Among 11 crystals that contain gallium, the one with a band gap of 4.048 eV is to be found, to within 0.200 eV. The candidates are calculated one at a time in SIESTA with BLYP. Before these calculations, the crystal structures had been relaxed with PBEsol. Each candidate has a known mean atomic mass, and these values are listed in the following table.

```
candidate          mean atomic mass (u)
MgZnAlGa3O8 (R3m)                 32.42
GaMo2C (P6_3/mmc)                 68.41
Al2Ga4P3N3 (Pm)                   38.98
AlGaO3 (R32)                      28.94
AlGa (Cmmm)                       48.35
AlGaO3 (R3c)                      28.94
GaAlP2 (P-4m2)                    39.66
Al2Ga4SbP2N3 (Pm)                 46.55
Ga2O3 (R-3c)                      37.49
YSc3Ga3N7 (R3m)                   37.93
AlGaIn2O6 (P-6m2)                 42.23
```

Among crystals that contain gallium, a higher mean atomic mass has mostly been found together with a smaller band gap in earlier results. The search is guided by this rule. To begin with, the band gap of Al2Ga4P3N3 is calculated. It is 0.000 eV. The result lies below the target. For this reason AlGaO3 (R32) is taken next, as its mean atomic mass is lower (28.94 u). A value of 4.033 eV is obtained. With 4.033 eV, the result for AlGaO3 (R32) lies within the tolerance, so the search is finished.